# Finding the biaxial strain in the (001) plane that sets the volume per atom of Ga3InAs4 (P-43m)

The goal is a volume per atom of 24.596 Å³ for Ga3InAs4 (P-43m), within 0.060 Å³. We vary the biaxial strain in the (001) plane and calculate with PBEsol in the unnamed code. Calculations are available only at -2.4, -1.2, 0, +1.2 and +2.4 %.

We start at 0 %. This gives 23.974 Å³.

Because stretching a crystal usually gives it more volume, a result that is too low points to +2.4 %. That setting gives 24.558 Å³.

It matches the target of 24.596 Å³ within the tolerance. No further runs are needed.